Among 12 crystals of two elements, a crystal with a volume per atom of 35.542 Å³, within 0.900 Å³, is sought. The candidates are calculated individually with PBE+D3 in CP2K.

The candidates and their mean atomic mass, which is already known, are given below.

\begin{tabular}{lr}
\hline
candidate & mean atomic mass (u) \\
\hline
BaSe2 (C2/c) & 98.4 \\
MgAl5 (P2/m) & 26.5 \\
In3Sn (Fm-3m) & 115.8 \\
BaAs2 (P6/mmm) & 95.7 \\
ZnO (P4\_2/mnm) & 40.7 \\
CO2 (Fddd) & 14.7 \\
SnBi4 (I4/mmm) & 190.9 \\
BiBr3 (P-31m) & 112.2 \\
InSb (wurtzite) & 118.3 \\
InCu (CsCl type) & 89.2 \\
MgO (wurtzite) & 20.2 \\
SrMg (CsCl type) & 56.0 \\
\hline
\end{tabular}

For crystals of two elements, previous results indicate that the volume per atom is mostly larger where the mean atomic mass is higher. The choice of candidates is guided accordingly.

For the first candidate, MgO, the volume per atom comes out as 12.325 Å³. Being too low, the last result points to a higher mean atomic mass. InSb, with 118.3 u, is calculated next and gives 35.881 Å³. With this result inside the tolerance, the crystal is identified and the search stops.